This workflow searches for the biaxial strain in the (001) plane that brings the mean nearest-neighbour distance of Mo4Se3S5 (Pm) to 2.425 Å (tolerance 0.001 Å). Each run is a PBE+D3(BJ) calculation in VASP. No intermediate settings are available, as runs are limited to -2.4, -1.6, -0.8 and 0 %.

A first calculation at 0 % returns 2.430 Å. At this point the result is too high. It is known that stretching a crystal usually moves its atoms apart, so the search moves to -1.6 %, obtaining 2.420 Å.

The last two runs, joined by a straight line, point to about -0.80 %. Running at the nearest available setting, -0.8 %, gives 2.425 Å. The result is close enough to 2.425 Å, and the search stops here after three runs.